**Finding the share of Bi replaced by Te that gives NaLaMg4Bi4 (P2/m) the right lattice parameter a**

The question is which share of Bi replaced by Te gives NaLaMg4Bi4 (P2/m) a lattice parameter a of 7.623 Å, within a tolerance of 0.010 Å. Each step is a calculation with PBEsol, carried out in VASP 6.6.1. Runs are available at 0, 6.25, 12.5 and 25 % and at no other settings.

To begin with, a run at 12.5 % gives 7.574 Å. That is too low, but a single run does not reveal which way to go, so a second run follows at 25 %. It gives 7.450 Å. A linear estimate from the last two runs points to roughly 7.6 %, so the next run uses the nearest available setting, 6.25 %, and yields 7.626 Å. The result sits close enough to the target to count as a hit, and the search finishes after three runs.

The table below lists every run described above, in the order in which it was carried out.

<table>
<tr><th>share replaced (%)</th><th>a (Å)</th></tr>
<tr><td>12.5</td><td>7.574</td></tr>
<tr><td>25</td><td>7.450</td></tr>
<tr><td>6.25</td><td>7.626</td></tr>
</table>